This search finds the strain along [001] under uniaxial stress for which AlRu (CsCl type) reaches a uniaxial stress of 1.91 GPa, with a tolerance of 0.40 GPa. Runs use PET-MAD-S 1.6 in UPET 0.3.1. Runs are possible only at -1.6, -0.8, +0.8 and +1.6 %.

The search begins at +1.6 %, with a result of 3.41 GPa.

The current value is too high, and more stretching needs more tensile stress. The search therefore moves to +0.8 %. The result there is 1.78 GPa.

With this result inside the tolerance, the search ends. It took two runs.